# Screening films that contain zinc for a chosen surface energy

Out of 13 films that contain zinc, we want the one with a surface energy of 0.50 J/m², within 0.05 J/m². Candidates are calculated in turn with SevenNet-0, using SevenNet.

Here is the mean nearest-neighbour distance of each candidate, as found in earlier calculations.

```
candidate,crystal structure,film,mean nearest-neighbour distance (Å)
ZnSiN2(11-20),R3m,4.6 Å,1.7555
Zn2CdS3(110),Cmc2_1,11.7 Å,2.3613
MgZn3O4(100),Imm2,8.6 Å,1.9669
ZnSb2O6(001),P4_2/mnm,9.3 Å,1.9618
Zn4HgS5(11-20),R3m,7.7 Å,2.3265
MgZn4S5(11-20),R3m,7.8 Å,2.3127
ZnS(10-10),P6_3mc,10.9 Å,2.2743
MgZnF4(100),Cmmm,10.1 Å,2.0020
Ba3ZnP2S(110),P4/mmm,9.9 Å,2.7630
ZnCuSe2(11-20),R3m,7.9 Å,2.3890
Na2ZnSnO4(010),C2/m,4.7 Å,2.0609
ZnNi(110),P4/mmm,5.7 Å,2.4923
ZnCd4Te4Se(11-20),R3m,6.7 Å,2.7070
```

Earlier results for films that contain zinc show that those with a larger mean nearest-neighbour distance mostly have a lower surface energy. We use this to choose the next candidate.

1. The first candidate is ZnCuSe2(11-20), and its surface energy comes out as 0.34 J/m².
2. That is too low, so the next pick has a smaller mean nearest-neighbour distance: ZnS(10-10), at 2.2743 Å. It gives 0.77 J/m².
3. A linear estimate through the last two points suggests a mean nearest-neighbour distance near 2.3463 Å. Zn2CdS3(110), with 2.3613 Å, is the nearest candidate left, and it gives 0.39 J/m².
4. Drawing a line through the last two points, the target sits near a mean nearest-neighbour distance of 2.3361 Å. Zn4HgS5(11-20) comes closest with 2.3265 Å and gives 0.34 J/m².
5. Zn4HgS5(11-20) went the wrong way despite its mean nearest-neighbour distance. So mean nearest-neighbour distance alone does not decide it, and the search goes on. Since that is too low, we choose MgZn4S5(11-20), with a smaller mean nearest-neighbour distance of 2.3127 Å, and obtain 0.48 J/m².

The search stops with this crystal, since it is the one we were looking for.